The aim here is to find the biaxial strain in the (001) plane that gives Mg2GeSnN4 (Pc) a minimum direct gap of 2.86 eV, within 0.01 eV. All runs use HSE06@PBE, in GPAW. Before these calculations, the structures were relaxed with PBE. The calculations cover only the settings -1, 0, +1 and +2 %.

A first run is made at 0 %. The result is 2.81 eV. This is too low. One run does not show which way to go. So a second run is made at -1 %. It gives 2.85 eV. The result is close enough to the target. The search took two runs.